What we set out to find was the biaxial strain in the (001) plane that brought the mean nearest-neighbour distance of W2B (I4/mcm) to 2.3798 Å within 0.0020 Å, using PBE calculations in Quantum ESPRESSO. Only the settings -3, -2, -1 and 0 % are admissible for the calculations.

We started at -3 % and got 2.3551 Å.

Since stretching a crystal usually moves its atoms apart, and our value was too low, we went to -2 % next. It came out at 2.3670 Å.

A straight line through the last two runs reached the target at about -0.9 %. The nearest setting available was -1 %, and it gave 2.3795 Å.

That landed within the tolerance, which ended the search.

The table below lists every run described above, in the order they were made.

| strain (%) | mean nearest-neighbour distance (Å) |
|---|---|
| -3 | 2.3551 |
| -2 | 2.3670 |
| -1 | 2.3795 |